### Finding a crystal with a set Young's modulus among crystals that contain silver

The task is to find, among 11 crystals that contain silver, one whose Young's modulus is 80 GPa, within 3 GPa. Candidates are calculated one after another with PET-OMat-S in UPET 0.3.1.

Earlier calculations give the following values of volume per atom for the candidates:

| candidate | volume per atom (Å³) |
|---|---|
| Li2AgSn (Heusler) | 17.4 |
| Ni3Ag4Rh (R3m) | 14.7 |
| ScAgTeS (P1) | 28.9 |
| Ni3Ag4Ir (R3m) | 14.7 |
| NiCu2Ag (I-4m2) | 13.0 |
| AgPb (P4/nmm) | 24.6 |
| InCoAgSb (Pmn2_1) | 20.3 |
| ZnAg2Au (Pmm2) | 17.1 |
| Cd3Cu7Ag2 (P-4m2) | 15.1 |
| Fe3Ag (Cu3Au type) | 13.4 |
| AgAu2Pt3 (C2) | 16.6 |

Among crystals that contain silver, a larger volume per atom has mostly gone with a lower Young's modulus in earlier results, and this guides which candidate we try. First up is Ni3Ag4Ir, which gives 133 GPa. The value is above the target. A larger volume per atom is therefore sought, and InCoAgSb (20.3 Å³) is calculated next, giving 65 GPa. A straight line through the last two results puts the target at a volume per atom of about 19.1 Å³. Of the remaining candidates, Li2AgSn comes closest, with 17.4 Å³, and gives 47 GPa. The result for Li2AgSn moved away from the target, against the rule of thumb, so the volume per atom is not all that counts. The search goes on. Because the result is too low, Cd3Cu7Ag2 is calculated next. Its volume per atom of 15.1 Å³ is smaller, and it yields 80 GPa. This is the crystal we were looking for, so the search ends here.